At which share of Ag replaced by Sb does the lattice parameter a of Ag (fcc) reach 4.69 Å, within 0.03 Å? Calculations with PET-OMat-S in UPET 0.3.1 answer this. Calculations are available only at the following settings: 0, 25, 75 and 100 %.

The first run, at 25 %, gives 4.29 Å. Too low, then. One result alone does not show the direction, so the next run is at 0 %. The result is 4.15 Å. From a straight line through the two most recent results, the target lies at about 96 %. So the next run is at 100 %, the nearest available setting. It gives 4.79 Å. Taking the last two runs and joining them with a straight line, we expect the target at roughly 84 %. The closest available setting, 75 %, gives 4.68 Å. The result lies within the tolerance, so no further runs are needed.